**A screen of crystals that contain iron for a chosen minimum direct gap**

The search covers 11 crystals that contain iron. Target: a minimum direct gap of 1.24 eV, within 0.05 eV. Each run is one r2SCAN calculation in GPAW for one candidate.

For every candidate, we already know the mean atomic mass:

```
candidate              mean atomic mass (u)
Fe2Ge3 (P-4c2)                           66
FeAs2 (Pnnm)                             69
VFeSb (half-Heusler)                     76
Sr2FeH6 (Fm-3m)                          26
KFeSe2 (C2/c)                            63
TaFeSb (half-Heusler)                   120
BaFe2S4 (I4/m)                           54
FeOF (Pmn2_1)                            30
Zn2FeH6 (Fm-3m)                          21
SrHfFe2O6 (R3)                           47
FeS2 (Pnnm)                              40
```

We use a trend from earlier results. In crystals that contain iron, the minimum direct gap is mostly smaller when the mean atomic mass is higher.

1. First candidate: Fe2Ge3. Result: 0.32 eV.
2. Since the result is too low, we choose a crystal with a lower mean atomic mass. This is Sr2FeH6, at 26 u. Its result is 1.88 eV.
3. A straight line through the last two results reaches the target at a mean atomic mass near 42 u. The closest candidate still left is FeS2 (40 u), which gives 1.66 eV.
4. The result is above the target. Next: a crystal with a higher mean atomic mass, namely KFeSe2 (63 u). Result: 1.25 eV.

So this is the crystal we were looking for.